**A screen of crystals that contain niobium for a target formation energy**

Our target is a formation energy of -0.375 eV/atom, within 0.030 eV/atom, among 9 crystals that contain niobium. Candidates are calculated one at a time with PET-OMat-S in UPET.

Earlier calculations give the mean nearest-neighbour distance for every candidate, as summarised in the following table.

| candidate | structure | mean nearest-neighbour distance (Å) |
|---|---|---|
| TaNb2Co3 | Cm | 2.5339 |
| Zr3NbC4 | Pm-3m | 2.3261 |
| TaNb4P5 | C2/m | 2.5151 |
| NbNiSi2 | I-4m2 | 2.5178 |
| ZrNbMo2N4 | P2/m | 2.2049 |
| NbCo2Pt | Heusler | 2.6085 |
| HfNb3Mo2C3 | P3m1 | 2.1751 |
| TiTaNb4N6 | P3m1 | 2.1816 |
| Ti2NbAl3Co2 | Pmm2 | 2.5925 |

We are guided by earlier results for crystals that contain niobium, in which a larger mean nearest-neighbour distance mostly came with a higher formation energy. Calculating TaNb4P5 first, we find a formation energy of -0.580 eV/atom. The value lies below the target, so we move to NbCo2Pt, whose larger mean nearest-neighbour distance of 2.6085 Å should help. It gives -0.161 eV/atom. From a linear estimate based on the last two results, the target corresponds to a mean nearest-neighbour distance near 2.5608 Å. The closest remaining candidate is TaNb2Co3 (2.5339 Å), which yields -0.011 eV/atom. Against expectation, the value for TaNb2Co3 moved away from the target, so the mean nearest-neighbour distance is only part of the picture. We continue nonetheless. To bring the result down, we pick a crystal with a smaller mean nearest-neighbour distance, namely NbNiSi2 (2.5178 Å), and obtain -0.367 eV/atom. This meets the target of -0.375 eV/atom within the tolerance, so the search ends with this crystal.